We searched for the strain along [010] under uniaxial stress at which SiGeSn2O8 (Cmmm) had a mean nearest-neighbour distance of 1.8615 Å, allowing a deviation of 0.0004 Å. All runs used MACE-MPA-0+D3(BJ) in MACE 0.3.16. We could only run calculations at -3, -2, -1 and 0 %, so we limited the search to these settings.

The first run, at -2 %, gave 1.8660 Å. We were too high at this stage. Since stretching a crystal usually moves its atoms apart, we moved to -3 %, on the side that should correct this. That run gave 1.8612 Å. That was close enough, and the search ended here. An interpolation between the runs put the exact value of 1.8615 Å at about -2.94 %.